Among 13 crystals of space group C2/m, one with a volume per atom of 12.049 Å³ (tolerance 0.700 Å³) is sought. Candidates are calculated one by one using PBE in VASP 6.6.1. Candidates and their known mean atomic masses:

```
candidate     mean atomic mass (u)
MnCdS2                        57.9
LiAg4Cl5                      61.6
Pb4TeS3                      131.6
Sc3Ga2N5                      34.4
Cd5HgTe6                     127.4
Sr2LaTaAs4                    99.3
Cr3PdSi6                      43.1
Mn2Co4NiPdO8                  39.9
Fe3Ni2Pt                      80.0
In2Ag3Sn2                    113.0
HfW2Si6                       79.4
CoNiRuGe6                     72.7
CrAgO2                        48.0
```

In earlier results for crystals of space group C2/m, mean atomic masses and volumes per atom mostly moved in the same direction: a higher mean atomic mass, a larger volume per atom. This trend guides the selection here.

1. The search begins with Cd5HgTe6, for which the result is 30.224 Å³.
2. Since the result is above target, Mn2Co4NiPdO8 is chosen for its lower mean atomic mass of 39.9 u. It gives 10.293 Å³.
3. A straight line through the two latest points meets the target near a mean atomic mass of 47.6 u, so CrAgO2 (48.0 u) is chosen. Result: 12.153 Å³.

The search ends here with this crystal. Total: three runs.